### The share of Mg replaced by Zn at which MgO (rock salt) attains a given mean nearest-neighbour distance

At what share of Mg replaced by Zn does the mean nearest-neighbour distance of MgO (rock salt) come to 2.1373 Å, within 0.0020 Å? This is settled by calculations with PBE in VASP. Runs could be performed at 0, 25, 50, 75 and 100 % and at no other settings.

Starting at 50 %, the result is 2.1448 Å. Since the value is too high and one run leaves the direction open, the next run is at 0 %, giving 2.1234 Å. Drawn through the last two runs, a straight line meets the target at about 32 %. The next run is at 25 %, the nearest setting, and gives 2.1363 Å. With this value inside the tolerance, no further runs are needed.